Which biaxial strain in its plane gives GeBiSbSe4 (single layer) a film height of 10.40 Å, to a tolerance of 0.02 Å? Runs with PET-OMat-S in UPET 0.3.1 settle the question. The settings open to calculation are restricted to -1.2, 0, +1.2 and +2.4 %.

The first calculation, at −1.2 %, yields 10.86 Å.
At the extreme setting used first, the value was too high. This leaves only the settings on one side to be tried. The run at 0 % gives 10.72 Å.
From the last two runs, a linear estimate puts the target at about +2.7 %. At +2.4 %, the nearest setting to this, the result is 10.39 Å.
The result meets the target within the tolerance, and the search stops here, after three runs.